For GeSn2C (P-4m2), the goal is a lattice parameter c of 5.561 Å within 0.007 Å, and the pressure that gives it is sought through LDA calculations in SIESTA. Only the settings 0, 2, 4 and 6 GPa were available for the runs.

The search begins at 0 GPa, with a result of 5.655 Å. With the value too high, the choice of the next setting follows from the fact that pressure usually shortens the lattice parameters. It is 2 GPa, with a result of 5.611 Å. From a linear estimate through the last two runs, the target lies near 4.3 GPa, so the next run is at 4 GPa, the closest setting available. It gives 5.574 Å. Since the value moved toward the target without reaching it, the setting is pushed on to 6 GPa. The result is 5.540 Å. No available setting reaches the target of 5.561 Å within the tolerance. It lies between the results for the neighbouring settings 4 GPa and 6 GPa, but neither comes close enough. The closest is 4 GPa, with 5.574 Å, and a straight line between the two results reaches 5.561 Å at about 4.8 GPa.

The table that follows gives every run in the sequence in which it was carried out.

```
pressure (GPa)  c (Å)
0               5.655
2               5.611
4               5.574
6               5.540
```